# Finding the biaxial strain in the (0001) plane that gives NbSeS (R3m) a target density of states near the Fermi level

For NbSeS (R3m), we search for the biaxial strain in the (0001) plane that gives a density of states near the Fermi level of 0.88 states/eV per atom within 0.01 states/eV per atom, using r2SCAN in VASP. All structures use geometries that PBE+D3(BJ) relaxed beforehand. For this question, the data set offers runs at -1.6, -0.8, 0, +0.8 and +1.6 % and nowhere else.

Starting at 0 %, the calculation gives 0.86 states/eV per atom. Since the value is too low and one run gives no direction, the next run goes to -1.6 %. It returns 0.82 states/eV per atom. From a linear estimate through the last two points, the target lies near +0.80 %. We take +0.8 %, the nearest setting, and get 0.88 states/eV per atom. This lies within the tolerance, so the search stops.